## Target band gap for BN (P-6m2): scan of number of layers

Which number of layers gives BN (P-6m2) a band gap of 4.300 eV within 0.020 eV? Runs with LDA in FLEUR MaX-R8.1 answer this. Prior structure relaxation: rev-vdW-DF2. Only the settings 1, 2, 3 and 5 layers are available for runs.

At 3 layers: 4.238 eV. Too low. One run does not show which way to go, so a second run at 2 layers: 4.294 eV. That matches 4.300 eV within tolerance, and the search stops here, after two runs.